The formation energy is to be -0.414 eV/atom, within 0.060 eV/atom, for one of 11 crystals that contain rhenium. Candidates are calculated singly with PBE, using VASP 6.6.1.

We begin with the mean nearest-neighbour distance of each candidate, known from earlier calculations.

| candidate | mean nearest-neighbour distance (Å) |
|---|---|
| NbReSi4 (C2/m) | 2.6330 |
| YRe2 (P6_3/mmc) | 2.8256 |
| ReMoTeO9 (Amm2) | 1.8288 |
| NbRe2 (I4/mmm) | 2.7453 |
| MnHg2ReO6 (Fm-3m) | 2.1089 |
| ReMo2TeO12 (I4mm) | 1.8595 |
| Ba2HfReO6 (P4/mmm) | 2.2267 |
| AgReS4 (I4_1/amd) | 2.2184 |
| CrCo2ReP2 (Pmn2_1) | 2.2604 |
| TlReS4 (I4_1/amd) | 2.3605 |
| YRe2SiC (Cmcm) | 2.2110 |

In earlier results for crystals that contain rhenium, the mean nearest-neighbour distance and formation energy mostly rise together, a larger mean nearest-neighbour distance going with a higher formation energy. This shapes the choice.

Starting with TlReS4, the calculated formation energy is -0.208 eV/atom. Since the value exceeds the target, we choose a smaller mean nearest-neighbour distance: CrCo2ReP2 (2.2604 Å), which gives -0.471 eV/atom. The target of -0.414 eV/atom is met by CrCo2ReP2 (-0.471 eV/atom), after two runs.